This brief records a search for the biaxial strain in the (001) plane that brings the mean nearest-neighbour distance of YScGaN3 (Cm) to 2.1449 Å, to within 0.0010 Å, using PBEsol as implemented in VASP. The admissible settings are limited to -3, -2, -1 and 0 %.

The search begins at 0 %, which gives 2.1511 Å. At this stage the result is too high. It is known that stretching a crystal usually moves its atoms apart. The search therefore moves to -2 %, where the value is 2.1390 Å. From the last two runs, a linear estimate puts the target at approximately -1.0 %. The nearest setting that can be used is -1 %, which gives 2.1450 Å. The target is thereby reached within the tolerance, which ends the search after a total of three runs.